## Crystals of space group P6/mmm: locating a crystal with a prescribed mean nearest-neighbour distance

Among 13 crystals of space group P6/mmm, the aim was to find one with a mean nearest-neighbour distance of 2.86 Å within 0.03 Å. The mean nearest-neighbour distance was calculated for one candidate at a time with PET-OMat-S in UPET 0.3.1.

The mean atomic mass was already known for every candidate and is listed below.

| candidate | mean atomic mass (u) |
|---|---|
| La2Pt3Ru3B4 | 101 |
| BaTiIr6Si4 | 121 |
| KCo2Hg9 | 164 |
| WSi2 | 80 |
| LaZn3Pb2 | 125 |
| LuRe6Sn6 | 154 |
| BaAg5 | 113 |
| WB2 | 68 |
| ErCo3B2 | 61 |
| RbAu5 | 178 |
| RuSn | 110 |
| YSb2 | 111 |
| YCd2 | 105 |

Candidates were selected using the trend found earlier for crystals of space group P6/mmm: a higher mean atomic mass mostly came with a larger mean nearest-neighbour distance. The search began with BaTiIr6Si4, which gave 2.56 Å. The value was below the target. A crystal with a higher mean atomic mass, LuRe6Sn6 at 154 u, was calculated next and yielded 2.84 Å. This matched the target of 2.86 Å within the tolerance, so this crystal was the one being looked for.